Which of the crystals that contain indium has the wanted maximum zone-centre phonon frequency without LO shift

Using PET-OMat-S in UPET, we calculate the maximum zone-centre phonon frequency without LO shift of candidates from a set of 11 crystals that contain indium, one at a time, until one lies within 30.0 cm⁻¹ of 268.8 cm⁻¹. The table below lists the mean atomic mass of each candidate, which is already known.

| candidate | structure | mean atomic mass (u) |
|---|---|---|
| Al3In2P5 | R3m | 47 |
| MgInB2C2 | Pmm2 | 31 |
| Al3InN4 | P3m1 | 31 |
| Al4InN5 | Immm | 29 |
| BaAl2In2 | Imm2 | 84 |
| Al5In2Sb2As5 | R3m | 70 |
| In2Ni | P4/mmm | 96 |
| Sc4InN5 | I4/m | 36 |
| ErYInCd | F-43m | 121 |
| InNi2Sb | P4/mmm | 88 |
| ScInTeS2 | Imm2 | 70 |

Within crystals that contain indium, earlier results link the two properties. Crystals with a higher mean atomic mass mostly have a lower maximum zone-centre phonon frequency without LO shift, and we pick the next candidate with this in mind.

For Sc4InN5, the first crystal we try, the result is 537.4 cm⁻¹. We are above the target. The next crystal, Al5In2Sb2As5, has a higher mean atomic mass (70 u) and gives 357.2 cm⁻¹. Drawing a straight line through the last two points, we expect the target near a mean atomic mass of 87 u. We pick InNi2Sb (88 u), the nearest remaining, and get 165.6 cm⁻¹. A linear estimate from the last two results points to a mean atomic mass of roughly 78 u. The closest candidate left is BaAl2In2, at 84 u, which gives 260.4 cm⁻¹. This crystal meets the target of 268.8 cm⁻¹ within the tolerance, so we stop after four runs.